### Strain along [111] under uniaxial stress needed to reach a target density in Ti3Pt (Pm-3n)

The task is to find the strain along [111] under uniaxial stress at which Ti3Pt (Pm-3n) has a density of 8.74 g/cm³, to within 0.01 g/cm³. The calculations use PBE in VASP 6.6.1. The data set covers the settings -1.5, 0, +1.5 and +3 % and no others.

The search starts at +3 %, and the value there is 8.70 g/cm³. Because stretching a crystal usually lowers its density, a result that is too low tells us which side to search on. The next run uses 0 % and gives 8.79 g/cm³. The last two results, joined by a straight line, reach the target at about +1.7 %. Taking the nearest available setting, +1.5 %, gives 8.75 g/cm³. This meets the target within the tolerance, and the search stops after three runs.

The table below lists every run described above, in the order in which it was carried out.

```
strain (%),density (g/cm³)
3,8.70
0,8.79
1.5,8.75
```